A crystal with a set ionisation energy, sought among films with (010) faces

Which of 14 films with (010) faces has an ionisation energy of 5.2 eV, within 0.1 eV? Candidates are calculated one after another with PBE+D3(BJ), run in SIESTA. Structures were relaxed beforehand with PBE, not with the method used here. Values of band gap from earlier calculations are given for each candidate in the table below.

| candidate | crystal structure | film | band gap (eV) |
|---|---|---|---|
| Sb4Te5Se(010) | Cm | 8.5 Å | 0.9 |
| Ga2S3(010) | Cc | 9.8 Å | 1.9 |
| AlGa2Sb2As(010) | Imm2 | 8.6 Å | 0.8 |
| GaInS3(010) | Cm | 7.7 Å | 2.0 |
| GaIn2Sb2As(010) | Cm | 4.5 Å | 1.3 |
| Al2GaAsP2(010) | Imm2 | 5.9 Å | 0.3 |
| SiGeN2O(010) | Cm | 9.0 Å | 1.7 |
| Ca4LiGaAs4(010) | Cm | 4.2 Å | 1.2 |
| ZnSiN2(010) | Pna2_1 | 6.3 Å | 2.5 |
| In5As2P3(010) | Cm | 8.6 Å | 1.2 |
| Al4SbAsP2(010) | Cm | 4.1 Å | 2.0 |
| Al3BP4(010) | Cm | 5.6 Å | 0.7 |
| CuAgS(010) | Cmcm | 3.4 Å | 1.3 |
| GaAlSb2(010) | Pmc2_1 | 15.2 Å | 0.7 |

The choice was guided by earlier results for films with (010) faces: where the band gap is larger, the ionisation energy is mostly higher as well.

1. The first candidate is Al3BP4(010), with an ionisation energy of 5.4 eV.
2. The value lies above the target. A smaller band gap is therefore sought, and Al2GaAsP2(010), at 0.3 eV, gives 5.2 eV.

This crystal meets the target. The search was completed in two runs.